The question is at which biaxial strain in the (001) plane the strain normal to the plane of RbCaInP2 (P-4m2) reaches 1.291 %, within 0.100 %. I answer it with PBEsol calculations in Quantum ESPRESSO. The protocol allows runs at -2.4, -1.2, +1.2 and +2.4 % and at no other settings.

The first run, at -1.2 %, gives 0.673 %. The result so far is too low. Since a crystal that is stretched in a plane usually gets thinner across it, I move to -2.4 %, which gives 1.352 %. This is within the tolerance, so I stop here.